This example searches 11 crystals that contain lead for a longitudinal speed of sound of 5.939 km/s, within 0.100 km/s. Using VASP with PBEsol, we calculate the candidates one by one.

The table below lists the volume per atom of each candidate, taken from earlier calculations.

| candidate | volume per atom (Å³) |
|---|---|
| CaPbO3 (R-3) | 14.4 |
| ZrCuPb2 (P4/nmm) | 21.2 |
| MgAl4PbO8 (F-43m) | 10.7 |
| PbAs2O6 (P-31m) | 12.8 |
| SiGePb2O8 (Cmm2) | 11.2 |
| SrPb3Te4 (Pm-3m) | 34.2 |
| Cd2SnPbP4 (I-4) | 25.8 |
| CdPbSe2 (R-3m) | 25.3 |
| SrPb (P4/mmm) | 32.6 |
| PbTiO3 (P4mm) | 12.6 |
| Ge3PbSe4 (Pm-3m) | 23.4 |

Earlier results for crystals that contain lead show that those with a larger volume per atom mostly have a lower longitudinal speed of sound, and this guides the choice of candidates.

First we calculate ZrCuPb2 and obtain 3.432 km/s.

That is too low, so the next candidate should have a smaller volume per atom: MgAl4PbO8, at 10.7 Å³. It gives 6.696 km/s.

Joining the last two results with a straight line points to a volume per atom near 13.1 Å³. The closest remaining candidate is PbAs2O6, at 12.8 Å³, which yields 5.566 km/s.

A straight line through the last two results puts the target at a volume per atom of about 12.1 Å³. Of the remaining candidates, PbTiO3 comes nearest, with 12.6 Å³, and gives 4.236 km/s.

The rule of thumb does not hold for PbTiO3, whose result lies further from the target. Clearly more than the volume per atom counts here, and we continue. As the value falls short of the target, a crystal with a smaller volume per atom is chosen next. This is SiGePb2O8, at 11.2 Å³, and the result is 5.943 km/s.

With this result the search ends: this crystal is the one that was looked for.